### Matching a chosen longitudinal speed of sound within crystals of three elements

This search goes through 9 crystals of three elements one at a time, calculating the longitudinal speed of sound with PBEsol in VASP, until one reaches 5.1 km/s within 0.1 km/s.

For each candidate, the mean nearest-neighbour distance from previous calculations is listed below.

```
candidate  structure  mean nearest-neighbour distance (Å)
CaCu2Si2        Fmmm                               2.5091
Li3AgBr4       Pm-3m                               2.7672
LiAlAu2      Heusler                               2.6857
HfSnO3           R3m                               2.0596
ReMoO6          P4mm                               1.8384
MgZn5O6           R3                               1.9710
GaIn3N4        P-4m2                               2.0883
Sr3CdF8        Pm-3m                               2.4147
TiSnC2         P-4m2                               2.0791
```

Earlier results for crystals of three elements show that those with a larger mean nearest-neighbour distance mostly have a lower longitudinal speed of sound, which guides the choice here.

1. Starting with GaIn3N4: 5.8 km/s.
2. Too high. Moving to a larger mean nearest-neighbour distance, we try Sr3CdF8 (2.4147 Å), which gives 5.1 km/s.

That matches the target of 5.1 km/s. Search closed after two runs.